We have 12 crystals that contain zinc. We want one with a minimum direct gap of 3.12 eV, give or take 0.09 eV. Each candidate is calculated in turn with PBEsol in SIESTA. Before these calculations, all structures had been relaxed with PBE.

The candidates and their known mean atomic mass:

| candidate | mean atomic mass (u) |
|---|---|
| Zn8SeS7 (P3m1) | 51.7 |
| HfZnCdGeO6 (R3) | 52.5 |
| Li4Zn4AsP3 (P-43m) | 38.1 |
| ZnAl4CdO8 (F-43m) | 29.6 |
| MgZnW2O8 (P2) | 48.8 |
| ZnAl2O4 (spinel) | 26.2 |
| MgZnO2 (Cmmm) | 30.4 |
| ZnCd5Se5S (Pm) | 87.9 |
| ZnWO4 (P2/c) | 52.2 |
| Sc2Zn2O5 (P6_3/mmc) | 33.4 |
| Zn2Al2CdO6 (R3m) | 35.7 |
| Ca2ZnO3 (Immm) | 32.3 |

Earlier results for crystals that contain zinc show a trend. Those with a higher mean atomic mass mostly have a smaller minimum direct gap. We use this to guide the choice.

We calculate HfZnCdGeO6 first. Its minimum direct gap is 2.28 eV. Below the target, so we move to a lower mean atomic mass. Li4Zn4AsP3 (38.1 u) yields 1.05 eV. Li4Zn4AsP3 did not behave as the rule of thumb predicts. Its result is further from the target. The mean atomic mass is only part of the picture. We are below the target. We pick a crystal with a lower mean atomic mass. That is ZnAl2O4, with 26.2 u, and it gives 3.86 eV. Linear estimate from the last two results: mean atomic mass about 29.3 u. Closest remaining candidate ZnAl4CdO8 (29.6 u) gives 3.08 eV. This is the crystal we were looking for. Its result matches the target, 3.12 eV.